### Strain along [010] under uniaxial stress as a control on the mean nearest-neighbour distance of MgZn2CdO4 (Cm)

Our target is a mean nearest-neighbour distance of 2.0165 Å for MgZn2CdO4 (Cm), within 0.0005 Å. We vary the strain along [010] under uniaxial stress and calculate each setting with PET-OMat-S in UPET. Runs are available at -3, -1.5, 0, +1.5 and +3 % and at no other setting, so the answer must be one of these.

A first calculation at 0 % gives 2.0202 Å. The value so far is too high. Since stretching a crystal usually moves its atoms apart, we move to -1.5 %, which gives 2.0177 Å. The value approaches the target but does not reach it. At -3 %, further along, we get 2.0151 Å. Settings -3 % and -1.5 % are neighbours, and their results bracket 2.0165 Å. Neither result is close enough. We report -1.5 % as the closest, at 2.0177 Å, and a linear interpolation puts the target near -2.2 %.